## Searching crystals of space group P4/mmm for a target maximum zone-centre phonon frequency without LO shift

The target is a maximum zone-centre phonon frequency without LO shift of 750 cm⁻¹, with a tolerance of 20 cm⁻¹. There are 15 crystals of space group P4/mmm to choose from. Each maximum zone-centre phonon frequency without LO shift comes from an LDA calculation in SIESTA.

The mean atomic masses of all candidates are known in advance. They are shown below.

\begin{tabular}{lr}
\hline
candidate & mean atomic mass (u) \\
\hline
Ca2MgSbN & 48 \\
ScBN2 & 21 \\
ZrWC2 & 75 \\
Ca2MgAsN & 39 \\
Ca2MgPN & 30 \\
LiAu2N & 104 \\
Fe2CoPd & 69 \\
Sr2ZrPbO6 & 57 \\
Ba2ScTaO6 & 60 \\
ZnAg & 87 \\
Ta3Mo & 160 \\
CuIr & 128 \\
CuPbS2 & 84 \\
BaSrH4 & 38 \\
ZnGa & 68 \\
\hline
\end{tabular}

The choice of candidate relies on earlier results for crystals of space group P4/mmm. In those results, the maximum zone-centre phonon frequency without LO shift is mostly lower where the mean atomic mass is higher.

First, Fe2CoPd is calculated. It gives 288 cm⁻¹. The value is too low. The next crystal, ScBN2, has a lower mean atomic mass of 21 u. The result is 743 cm⁻¹. This crystal reaches 750 cm⁻¹ within the tolerance. The search stops here.